**Tuning the volume per atom of HgS (zinc blende) by biaxial strain in the plane normal to [111]**

At which biaxial strain in the plane normal to [111] does the volume per atom of HgS (zinc blende) reach 24.56 Å³, within 0.04 Å³? LDA calculations in the unnamed code answer this. Runs can be done only at -1.25, -0.42, 0, +1.67 and +2.08 %.

A first calculation at +1.67 % yields 24.95 Å³. The current result is too high. Because stretching a crystal usually gives it more volume, the step goes to 0 %. It gives 24.54 Å³. That meets the target 24.56 Å³ within the tolerance. Search complete after two runs.